Our goal is a crystal with a minimum direct gap of 2.44 eV, allowing 0.20 eV either way. There are 10 crystals that contain caesium to choose from, and each calculation, done with PBE+D3(BJ) in GPAW 26.7.0, covers one of them. The atomic positions and cell shapes were taken from a relaxation with PBE.

For every candidate the mean atomic mass is already known. Here it is:

| candidate | structure | mean atomic mass (u) |
|---|---|---|
| Cs2ZnSnBr6 | I4/m | 93 |
| CsBiF6 | R-3 | 57 |
| CsRb3ICl3 | Pm-3m | 78 |
| Cs2ZnPbBr6 | I4/m | 102 |
| Cs2CaZnBr6 | Fm-3m | 85 |
| Cs2Pb2I3Cl3 | Pmmm | 117 |
| Cs2SnI3Br3 | Fmm2 | 112 |
| Cs2Ba2I3Cl3 | Pmmm | 103 |
| Cs2SnI6 | Fm-3m | 127 |
| CsClO4 | F-43m | 39 |

Among crystals that contain caesium, a higher mean atomic mass has mostly gone with a smaller minimum direct gap in earlier results, which tells us where to look.

1. We start with Cs2SnI6, which gives 0.26 eV.
2. Being below the target, the result points to a lower mean atomic mass. For Cs2ZnSnBr6 (mean atomic mass 93 u), the calculation gave 1.88 eV.
3. Using a linear estimate through the last two points, we aim for a mean atomic mass of about 81 u. That leads us to CsRb3ICl3, with 78 u, and the result is 4.39 eV.
4. The last two results define a straight line that meets the target at a mean atomic mass of around 90 u. The nearest remaining crystal is Cs2CaZnBr6 (85 u), which gives 2.50 eV.

That matches the target of 2.44 eV, so the search ends with this crystal.